Among 15 crystals with the spinel structure, the aim is one with an elastic constant C44 of 133.59 GPa, within 5.00 GPa. Candidates are calculated one after another with SevenNet-l3i5 in SevenNet 0.13.0. For each candidate, the formation energy is known from previous calculations:

\begin{tabular}{lr}
\hline
candidate & formation energy (eV/atom) \\
\hline
Mn2NiTe4 & -0.165 \\
Mg2PbO4 & -1.894 \\
ZnIn2O4 & -1.520 \\
Cr2CdS4 & -0.720 \\
Ti2FeS4 & -1.060 \\
ZnAl2O4 & -2.633 \\
Al2CuSe4 & -0.648 \\
Mn2NiSe4 & -0.387 \\
Sc2ZnO4 & -2.910 \\
MgGa2O4 & -2.129 \\
MgAl2Se4 & -0.953 \\
Cu2SnO4 & -0.827 \\
Mn2CdS4 & -0.569 \\
MgAl2O4 & -2.983 \\
ZnGa2O4 & -1.777 \\
\hline
\end{tabular}

In earlier results for crystals with the spinel structure, the elastic constant C44 was mostly lower where the formation energy was higher. I took this as the guide for the search. The first candidate is Ti2FeS4, with an elastic constant C44 of 15.66 GPa. That is too low, so the next candidate has a lower formation energy: MgAl2O4, at -2.983 eV/atom. It gives 135.10 GPa. This is the crystal I was looking for, so the search ends here.